We want to find the thickness of a film with (110) faces at which the band gap of LiPS3 (C2/m) comes to 1.975 eV, to within 0.008 eV, and use vdW-DF2 calculations in SIESTA for this purpose. The atomic positions and cell shapes had already been relaxed with PBE before the present calculations. It is worth keeping in mind that the runs are limited to a fixed set of settings, namely 5.6, 11.3, 16.9 and 22.5 Å.

At 22.5 Å, the starting point, the result is 1.931 eV. Since the first run, made at the end of the range, gave a value that was too low, every setting that could raise it lies on the same side. We take 16.9 Å next and find 1.978 eV. This meets the target. The setting sought is 16.9 Å, with 1.978 eV, found after two runs.